The task is to find the biaxial strain in the (0001) plane that brings the minimum direct gap of TiSiC2 (P6_3mc) to 0.91 eV, within 0.02 eV, using r2SCAN in Quantum ESPRESSO 7.5. These calculations start from structures relaxed earlier with another method, namely PBEsol. Here the choice is fixed in advance: a run is possible at -3, -2, -1 and 0 % and at no other setting.

First we try 0 %, which gives 1.29 eV. Look at where we started: an end of the range, and the value was already too high. Only one direction is left, so we go to −1 %, which gives 1.20 eV. We moved toward the target but fell short. Continuing in the same direction to −3 % gives 0.91 eV. So −3 % is our answer, with 0.91 eV, found in three runs.